## Finding the thickness of a film with (110) faces that gives MgO (rock salt) a chosen band gap

The question is which thickness of a film with (110) faces brings the band gap of MgO (rock salt) to 1.258 eV within 0.050 eV. It is answered by runs with WC in FLEUR MaX-R8.1. The structures were not relaxed with the method used here. They were relaxed with PBE first. Results can be obtained at 4.5, 10.5, 16.5 and 22.5 Å only.

The search starts at 16.5 Å. The result is 2.187 eV.

The result lies above the target. The direction is not yet known from a single run. A second run at 4.5 Å gives 1.290 eV. This meets the target of 1.258 eV. The search took two runs.